A crystal with the target electronic permittivity among crystals that contain gallium

This section describes how I searched 12 crystals that contain gallium for an electronic permittivity of 5.180 (within 0.200), computing the electronic permittivity for each candidate in turn with r2SCAN in the unnamed plane-wave code.

The band gap of each candidate is known from earlier calculations and is listed below.

| candidate | structure | band gap (eV) |
|---|---|---|
| AlGaCu2S4 | I-42m | 1.3 |
| MgGa2TeSe3 | P1 | 2.2 |
| AlGaHgSe2 | C2/m | 1.8 |
| GaAlP2 | P-4m2 | 1.9 |
| Ga4AsP3 | Amm2 | 1.7 |
| VGa3O7 | R3m | 3.7 |
| Li2Ga2Se3S | C2 | 2.9 |
| GaIn2Ag3S6 | C2/m | 1.4 |
| Mg2GaAgSe4 | I-42m | 2.0 |
| GaPO4 | I-4 | 5.6 |
| Ga4Te2SeS3 | Cm | 2.4 |
| GaI3O9 | P6_3 | 4.0 |

Among crystals that contain gallium, a larger band gap has mostly gone with a lower electronic permittivity in earlier results, and I chose candidates accordingly. For the first candidate, Ga4AsP3, the calculation gives 9.817. Because this is too high, I picked GaI3O9 next, with a larger band gap (4.0 eV). The calculation yields 3.837. Drawing a straight line through the two most recent results gives a band gap of roughly 3.5 eV. I therefore calculated VGa3O7 (3.7 eV), the nearest candidate left, and obtained 3.880. Since the result falls short of the target, the next candidate has a smaller band gap. I took Li2Ga2Se3S (2.9 eV) and obtained 5.154. The search therefore ends here, with this crystal as the one sought.